Using VASP 6.6.1 with PBE+D3(BJ), runs for SbAsTe2S (R3m) at different values of pressure are made until the lattice parameter a comes within 0.004 Å of 3.993 Å. Available settings for the runs: 0, 1, 2, 3 and 4 GPa, and no others.

A first run is made at 0 GPa and gives 4.015 Å. With the value too high and the fact that pressure usually shortens the lattice parameters, 1 GPa is the next setting to run. It yields 3.995 Å. This meets the tolerance. Search finished.